# Crystals of space group Pnma screened by heat capacity at 300 K

The question was which of 10 crystals of space group Pnma had a heat capacity at 300 K of 24.98 J/(K·mol of atoms), within 0.10 J/(K·mol of atoms). It was answered by PBEsol calculations in VASP, one candidate after another.

The following table lists the mean atomic mass of each candidate, which was known before any calculation.

```
candidate  mean atomic mass (u)
TiCu                         56
TiNiSi                       45
TaPdSi                      105
LaGe                        106
PdSi                         67
TiB                          29
LaSi                         83
LaCu                        101
NbPtSi                      105
PbCl2                        93
```

Candidates were chosen using a trend seen in earlier results for crystals of space group Pnma, where a higher mean atomic mass mostly came with a higher heat capacity at 300 K.

The search started from PdSi, which gave 23.08 J/(K·mol of atoms).

Since the value was too low, PbCl2 was calculated next, as its mean atomic mass of 93 u was higher. The result was 24.98 J/(K·mol of atoms).

With this, the crystal matching 24.98 J/(K·mol of atoms) had been found, after two runs.